r2SCAN+D3(BJ)-ATM calculations in the unnamed plane-wave code are used to find the share of Cd replaced by Mg at which the density of ZnCdO2 (P3m1) equals 5.760 g/cm³ to within 0.100 g/cm³. Runs are available at 0, 33.3, 66.7 and 100 % and at no other settings.

At 66.7 %, the starting point, the calculation yields 5.080 g/cm³.
The value lies below the target. One point does not show the direction of change, so we try 100 % next and get 4.311 g/cm³.
The linear estimate from the last two runs is about 37 %. The nearest setting we can use is 33.3 %, and it gives 5.730 g/cm³.
This is within the tolerance, so the search is complete.